Screening point defects in crystals that contain titanium for a target change in volume per atom

This brief records a search among 10 point defects in crystals that contain titanium for a change in volume per atom of 2.74 % (tolerance 0.20 %). Each candidate is calculated in turn with ABINIT at the PBEsol level. For each candidate, the distance to the site's neighbours has already been calculated. These values are as follows.

| candidate | crystal structure | defect | mean distance to neighbours (Å) |
|---|---|---|---|
| Ti2N | I4_1/amd | 25% C | 2.0745 |
| TiO2 | I4_1/amd | Hf-doped, −1% biaxial strain in the (001) plane, cell of 30 atoms | 2.0380 |
| TiMo2 | Fmmm | 25% Zr | 2.7659 |
| Ti3MoSi4 | Pm | 25% Sn | 2.7379 |
| TiN | I4/mmm | 25% C, −0.75% biaxial strain in the (001) plane | 2.0844 |
| TiAg | P4/nmm | 25% Hf | 2.9107 |
| Ti2GaTlS6 | Pmm2 | 8.33% As | 2.4328 |
| TiSiC2 | P3m1 | Al-doped, cell of 36 atoms | 1.9953 |
| HfTiO4 | C2 | 25% F | 2.0923 |
| TiSnO4 | Cmmm | V-doped, cell of 24 atoms | 1.9441 |

The selection is guided by a trend seen in earlier results for point defects in crystals that contain titanium: those with a larger distance to the site's neighbours tend to have a larger change in volume per atom. Calculation begins with TiAg with 25% Hf, which gives 3.80 %. The result is too high, so a crystal with a smaller distance to the site's neighbours is taken next: TiMo2 with 25% Zr, with a distance to the site's neighbours of 2.7659 Å. It gives 2.66 %. This crystal therefore meets the requirement, and the search concludes after two runs.